Among 14 crystals of space group Cm, we look for one with a band gap of 0.69 eV, to within 0.03 eV. Candidates are calculated one after another with PBE+D3 in SIESTA 5.4.2.

The table gives the mean nearest-neighbour distance of the candidates, taken from earlier calculations.

| candidate | mean nearest-neighbour distance (Å) |
|---|---|
| BiSbTe2Se | 3.0195 |
| AlGa5As6 | 2.4835 |
| Al4SbAsP2 | 2.4343 |
| In4SbAsP2 | 2.6264 |
| Al2GaSb2As5 | 2.5388 |
| Mg2ZnCd3O6 | 2.0437 |
| Ga4SbAsP2 | 2.4357 |
| GaInP2 | 2.4320 |
| Ga5SbAs4 | 2.5050 |
| Sb4SeS5 | 2.7501 |
| AlGaIn2Sb4 | 2.7271 |
| AlGa5Sb6 | 2.6833 |
| Bi2IBr | 3.0375 |
| MgCd2O3 | 2.0827 |

For crystals of space group Cm, earlier results indicate that the band gap is mostly smaller where the mean nearest-neighbour distance is larger. The choice of candidates follows this trend.

The search begins with BiSbTe2Se, which gives 0.15 eV. Too low, so a smaller mean nearest-neighbour distance is chosen: Ga5SbAs4, at 2.5050 Å. Result: 0.00 eV. The rule of thumb fails for Ga5SbAs4, whose result moved away from the target. So the mean nearest-neighbour distance is not sufficient as a guide, and the search proceeds. Since the value is below the target, we move to a smaller mean nearest-neighbour distance and take Mg2ZnCd3O6, whose mean nearest-neighbour distance is 2.0437 Å. The result is 0.69 eV. This crystal meets the target 0.69 eV within the tolerance, so it is the one sought. The search ends after three runs.